## Finding the thickness of a hydrogen-capped film with (10-10) faces at which SiGe (wurtzite) reaches a target band gap

The question here is the thickness of a hydrogen-capped film with (10-10) faces at which the band gap of SiGe (wurtzite) comes to 0.975 eV, within 0.020 eV. It is answered by calculations with PBEsol in GPAW 26.7.0. Calculations can be done at 6.8, 10.2, 13.6 and 16.9 Å and at no other setting.

Starting at 13.6 Å, the result is 0.617 eV. Too low as it stands, the result leaves the direction open, so a second run is made at 16.9 Å, giving 0.542 eV.

The last step went the wrong way, so the next run is at 10.2 Å, on the other side. It gives 0.740 eV. Moving in the same direction, since the last step did not go far enough, the next run at 6.8 Å yields 0.969 eV. This is within the tolerance, and the search ends.